Question: which of 8 crystals of four elements has a density of states near the Fermi level of 0.40 states/eV per atom, within 0.01 states/eV per atom? Method: PBE+D3 in GPAW, one candidate per run. All calculations start from structures that had been relaxed with PBEsol.

The table below gives the known mean atomic mass of every candidate.

```json
[
  {"candidate": "Mg2ZnHgSe4 (P4mm)", "mean atomic mass (u)": 79},
  {"candidate": "SnGeSiC (P3m1)", "mean atomic mass (u)": 58},
  {"candidate": "SnPbNCl (R3m)", "mean atomic mass (u)": 94},
  {"candidate": "GaInSbAs (P3m1)", "mean atomic mass (u)": 95},
  {"candidate": "Si3Ge2SnC2 (Amm2)", "mean atomic mass (u)": 47},
  {"candidate": "Ga2In2Te3Se (Pmm2)", "mean atomic mass (u)": 104},
  {"candidate": "Ga2InSb2As (I-4m2)", "mean atomic mass (u)": 95},
  {"candidate": "GaInSbN (P3m1)", "mean atomic mass (u)": 80}
]
```

Earlier data on crystals of four elements link the mean atomic mass to the density of states near the Fermi level. A higher mean atomic mass there mostly means a higher density of states near the Fermi level. This directs the search.

The search starts with Ga2InSb2As. The result is 0.38 states/eV per atom. The value falls short. Moving to a higher mean atomic mass, the next candidate is Ga2In2Te3Se (104 u). It gives 0.40 states/eV per atom. That is close enough to 0.40 states/eV per atom. This crystal is the one looked for.